The question for PtSnSe4 (single layer) is at which biaxial strain in its plane its band gap reaches 0.910 eV, within 0.010 eV. We are answering it with PBEsol calculations in GPAW. The available settings are -2, -1, 0, +1 and +2 %, and nothing in between can be run.

First up is the run at 0 %, which gives 0.791 eV. Since the value is too low and one run can't show the direction, we checked -1 % as well, which gives 0.728 eV.

Following a straight line through the last two runs, the target should be near +1.9 %. At +2 %, the nearest setting available, we get 0.905 eV. This meets the target of 0.910 eV within the tolerance, and the search is finished.